Finding a crystal with a set formation energy among crystals of four elements

Of 11 crystals of four elements, we looked for one with a formation energy of -0.36 eV/atom to within 0.08 eV/atom, calculating the formation energy with PBEsol in VASP 6.6.1 for one candidate at a time. The volume per atom of each candidate was known from earlier calculations:

| candidate | structure | volume per atom (Å³) |
|---|---|---|
| In4BSb2P3 | Cm | 24.970 |
| AlCd3Ni3As | Pmm2 | 15.308 |
| CdPbTeS | R3m | 26.160 |
| HfSn2Pb3O9 | Cmmm | 13.657 |
| BeAg2SnSe4 | I-42m | 23.823 |
| NbNiRuSi2 | I-4m2 | 13.649 |
| HfNb2MoN4 | Pmm2 | 10.459 |
| CsTeCN | Pnma | 29.979 |
| Si3Ge3SnC | Amm2 | 18.403 |
| KNaTeO3 | P3 | 17.313 |
| SrSc2ZrO6 | I-42m | 12.296 |

We relied on a trend seen earlier for crystals of four elements, where those with a larger volume per atom mostly also had a higher formation energy.

The search began with CsTeCN, at -0.20 eV/atom.

Too high: the next choice was CdPbTeS, whose volume per atom was smaller at 26.160 Å³. The result was -0.39 eV/atom.

It met the target of -0.36 eV/atom, so no further crystals were examined.